This section looks for the biaxial strain in the (001) plane that brings the density of TiGa (P4/mmm) to 6.40 g/cm³ within 0.02 g/cm³. Each run is an r2SCAN calculation in VASP 6.6.1. The available settings are -2.4, -1.2, 0, +1.2 and +2.4 %. Nothing in between can be computed.

Our starting point is 0 %, with a result of 6.32 g/cm³.
It helps to remember that stretching a crystal usually lowers its density. Our value is too low, so -1.2 % is the next setting on the right side, and it gives 6.40 g/cm³.
That is close enough to 6.40 g/cm³, and the search ends after two runs.